For Ta2O5 (Pmm2), the biaxial strain in the (001) plane is varied until the mean nearest-neighbour distance is 1.942 Å within 0.002 Å. All runs use PET-MAD-S 1.6 in UPET 0.3.1. The settings open to calculation are -2, -1, 0, +1 and +2 %, and no others.

At 0 % the result is 1.929 Å.
The current value is too low. It is known that stretching a crystal usually moves its atoms apart. The next setting is therefore +1 %, giving 1.934 Å.
The last two runs, joined by a straight line, put the target at about +2.6 %. The run at +2 %, nearest available, gives 1.943 Å.
The result is within the tolerance, and the search stops.